Goal: an ionisation energy of 6.04 eV, to within 0.05 eV. The candidates are 12 films with (11-20) faces that contain sulfur. PBEsol calculations in VASP are run for one at a time.

Below is the mean nearest-neighbour distance of each candidate, taken from earlier calculations.

```json
[
  {"candidate": "Cd3Se2S(11-20)", "crystal structure": "P-3m1", "film": "7.9 Å", "mean nearest-neighbour distance (Å)": 2.57},
  {"candidate": "Sn2Pb3Se4S(11-20)", "crystal structure": "R3m", "film": "4.2 Å", "mean nearest-neighbour distance (Å)": 2.73},
  {"candidate": "Zn5SeS4(11-20)", "crystal structure": "R3m", "film": "7.7 Å", "mean nearest-neighbour distance (Å)": 2.28},
  {"candidate": "MgS(11-20)", "crystal structure": "wurtzite", "film": "6.0 Å", "mean nearest-neighbour distance (Å)": 2.39},
  {"candidate": "Mg2SeS(11-20)", "crystal structure": "R-3m", "film": "7.5 Å", "mean nearest-neighbour distance (Å)": 2.48},
  {"candidate": "Zn2TeS(11-20)", "crystal structure": "P3m1", "film": "4.0 Å", "mean nearest-neighbour distance (Å)": 2.32},
  {"candidate": "AgBiS2(11-20)", "crystal structure": "R-3m", "film": "4.0 Å", "mean nearest-neighbour distance (Å)": 2.41},
  {"candidate": "Zn4TeS3(11-20)", "crystal structure": "P3m1", "film": "5.9 Å", "mean nearest-neighbour distance (Å)": 2.31},
  {"candidate": "Ge4SnTe2S3(11-20)", "crystal structure": "R3m", "film": "6.0 Å", "mean nearest-neighbour distance (Å)": 2.49},
  {"candidate": "LiYS2(11-20)", "crystal structure": "R-3m", "film": "7.7 Å", "mean nearest-neighbour distance (Å)": 2.48},
  {"candidate": "MgZn2CdS4(11-20)", "crystal structure": "R3m", "film": "5.9 Å", "mean nearest-neighbour distance (Å)": 2.31},
  {"candidate": "BaZrS3(11-20)", "crystal structure": "P3m1", "film": "6.7 Å", "mean nearest-neighbour distance (Å)": 2.53}
]
```

We can use a trend here. Earlier results for films with (11-20) faces that contain sulfur show that the ionisation energy is mostly lower where the mean nearest-neighbour distance is larger. This points to the next candidate. First up: Ge4SnTe2S3(11-20), with an ionisation energy of 4.70 eV. That is too low. So a crystal with a smaller mean nearest-neighbour distance comes next: Zn5SeS4(11-20), whose mean nearest-neighbour distance is 2.28 Å. It gives 6.02 eV. This is within the tolerance. It is the crystal we were looking for.